Tuning the pressure to reach a chosen mean nearest-neighbour distance in HfTa2VO8 (C222)

The goal is a mean nearest-neighbour distance of 1.986 Å for HfTa2VO8 (C222), within 0.001 Å. We look for the pressure that gives it. The runs use r2SCAN in VASP. Nothing between the listed points is computed. The available settings are 0, 3, 6, 9 and 12 GPa.

The search begins at 0 GPa, which gives 1.999 Å.

Right now we are too high. From physics, pressure usually brings the atoms closer together. So the next run should use 6 GPa. That run gives 1.986 Å.

This is close enough to 1.986 Å. We are done, after two runs.